Finding the strain along [001] under uniaxial stress that gives Fe7Co (C2/m) a wanted density

Calculations with PBE in VASP are used to determine the strain along [001] under uniaxial stress at which the density of Fe7Co (C2/m) comes to 8.08 g/cm³, within a tolerance of 0.01 g/cm³. In answering it, we can draw only on calculations at -1.5, 0, +1.5 and +3 %, the settings at which runs are possible.

Starting at 0 %, we obtain 8.14 g/cm³. The result up to this point is too high. It is known that stretching a crystal usually lowers its density, so the setting has to be shifted accordingly, and with +3 % the calculation gives 8.02 g/cm³.

If the last two results are joined by a straight line, the target falls at about +1.5 %. The closest setting on offer is +1.5 %, which gives 8.08 g/cm³. That is within the tolerance around the target of 8.08 g/cm³, which brings the search to an end.

To close this part, the table below summarizes every run in the sequence in which it was carried out.

| strain (%) | density (g/cm³) |
|---|---|
| 0 | 8.14 |
| 3 | 8.02 |
| 1.5 | 8.08 |